Here the question is which of 13 crystals of four elements has a mean nearest-neighbour distance of 2.833 Å, within 0.030 Å. To answer it, I calculate the mean nearest-neighbour distance with r2SCAN in VASP, one crystal at a time. The following list shows the mean atomic mass of all candidates, which is available before the search begins.

```json
[
  {"candidate": "YNbMn2O6 (Cc)", "mean atomic mass (u)": 38.77},
  {"candidate": "Mg3Zn2CdSe6 (P3m1)", "mean atomic mass (u)": 65.83},
  {"candidate": "Al5SbAs5P (Cm)", "mean atomic mass (u)": 55.19},
  {"candidate": "Ga2CuAuS4 (I-4)", "mean atomic mass (u)": 66.03},
  {"candidate": "GePbTeS (R3m)", "mean atomic mass (u)": 109.87},
  {"candidate": "ZrNb5CN5 (P3m1)", "mean atomic mass (u)": 53.15},
  {"candidate": "Ti2Pt2SiGe (Pmn2_1)", "mean atomic mass (u)": 97.77},
  {"candidate": "TiAlBi2O6 (R3)", "mean atomic mass (u)": 58.88},
  {"candidate": "ScAu2BiO4 (P-3m1)", "mean atomic mass (u)": 88.98},
  {"candidate": "Sr2MgWO6 (Fm-3m)", "mean atomic mass (u)": 47.94},
  {"candidate": "HfTi2V2Si3 (Pmmm)", "mean atomic mass (u)": 57.55},
  {"candidate": "LiInAuSn (F-43m)", "mean atomic mass (u)": 109.36},
  {"candidate": "W2Mo2BP (P2_1)", "mean atomic mass (u)": 100.23}
]
```

Within crystals of four elements, the earlier data show that a higher mean atomic mass usually means a larger mean nearest-neighbour distance. This guides which crystal I look at next.

My first calculation is for ZrNb5CN5, and it gives 2.204 Å. Since the value is too low, I choose a crystal with a higher mean atomic mass, namely W2Mo2BP at 100.23 u. Its result is 2.281 Å. That is too low, so I turn to a crystal with a higher mean atomic mass: GePbTeS, whose mean atomic mass is 109.87 u. It gives 2.822 Å. That matches the target of 2.833 Å, and I stop after three runs.